The target is a minimum direct gap of 0.683 eV for CdTe (wurtzite), with a tolerance of 0.007 eV. We vary the pressure and compute each setting with PBEsol in FLEUR MaX-R8.1. Runs are possible only at 0, 0.5, 1, 1.5 and 2 GPa, and the search therefore stays within this set.

At 0 GPa, the first calculation yields 0.667 eV. The first run uses the outermost setting and returns a value that is too low, so every remaining candidate lies on one side of it. The next run uses 0.5 GPa and gives 0.702 eV. Neither 0 GPa nor 0.5 GPa gives a result within the tolerance, although the target of 0.683 eV lies between them and no setting exists in between. The closer of the two is 0 GPa with 0.667 eV. Drawing a straight line between both results, we estimate 0.23 GPa.